Which of 12 crystals of two elements had a volume per atom of 22.00 Å³, within 1.00 Å³? We calculated one candidate after another with PBE in VASP. The mean atomic mass was already known for each candidate and is listed below.

\begin{tabular}{lrr}
\hline
candidate & structure & mean atomic mass (u) \\
\hline
Tb4S & I4/mmm & 133.6 \\
LiMo2 & Pmma & 66.3 \\
Rb4O & Pm-3m & 71.6 \\
Al5Cu & P-62m & 33.1 \\
WC & P6/mmm & 97.9 \\
CsAs & zinc blende & 103.9 \\
RhO & CsCl type & 59.5 \\
Si3Sn2 & P-6m2 & 64.3 \\
Ga2As & P-6m2 & 71.5 \\
AlN & Fdd2 & 20.5 \\
La2O3 & Pm-3m & 65.2 \\
GaH3 & P6\_3/mmc & 18.2 \\
\hline
\end{tabular}

In earlier results for crystals of two elements, the volume per atom was mostly larger when the mean atomic mass was higher. The candidates were chosen with this in mind.

We started with GaH3, which gave 11.46 Å³.

The result was below the target, so Al5Cu came next, at a higher mean atomic mass of 33.1 u. It gave 15.72 Å³.

From a straight line through the two latest results, the target lay near a mean atomic mass of 55.1 u. We took RhO, at 59.5 u, and obtained 10.50 Å³.

For RhO, the value went the wrong way, which showed that the mean atomic mass was not the only factor. We carried on. Since the result was too low, we chose Rb4O, with a higher mean atomic mass of 71.6 u. It gave 46.90 Å³.

Following a straight line through the last two points to a mean atomic mass of about 63.3 u, we chose Si3Sn2 (64.3 u). The result was 21.87 Å³.

This crystal was the one sought, which ended the search.